On the share of Sb replaced by Au required for a prescribed density of states near the Fermi level of Sb (R-3m)

We determine the share of Sb replaced by Au at which the density of states near the Fermi level of Sb (R-3m) reaches 0.09 states/eV per atom to within 0.01 states/eV per atom, using HSE06 calculations performed with the unnamed code. Calculations could be carried out only at 0, 1.85, 3.12 and 6.25 %.

A first calculation is made at 6.25 %, giving 0.33 states/eV per atom. A result that is too high at the outermost setting leaves only one direction open. The subsequent run therefore used 1.85 %, for which the value was 0.19 states/eV per atom. The change was in the correct direction yet insufficient. Continuing to 0 % yields 0.10 states/eV per atom. This falls within the tolerance, and the search is accordingly concluded.